We search 8 crystals that contain aluminium for a formation energy of -0.42 eV/atom, within 0.02 eV/atom, calculating one candidate at a time with PET-OMAD-S in UPET. Known from earlier work, the mean nearest-neighbour distance of each candidate is shown below.

```
candidate         mean nearest-neighbour distance (Å)
Al2Ga3BN6 (P3m1)                                1.825
CsYAl8 (C2/m)                                   2.760
AlGaIn2Sb4 (Cm)                                 2.698
Al2GaAs2P (Imm2)                                2.397
Al4AsPS3 (P-6m2)                                2.423
AlAg6Sb (Pmm2)                                  2.843
YAlIn2N4 (I-4m2)                                2.161
AlIn7N8 (Pm)                                    2.087
```

Within crystals that contain aluminium, earlier results link a larger mean nearest-neighbour distance to a higher formation energy in most cases. This points the search to the next candidate.

1. The first candidate is AlGaIn2Sb4, with a formation energy of -0.08 eV/atom.
2. Too high. The next candidate should have a smaller mean nearest-neighbour distance, so we take Al2GaAs2P (2.397 Å). Its result is -0.42 eV/atom.

That settles the search: this crystal is the one wanted.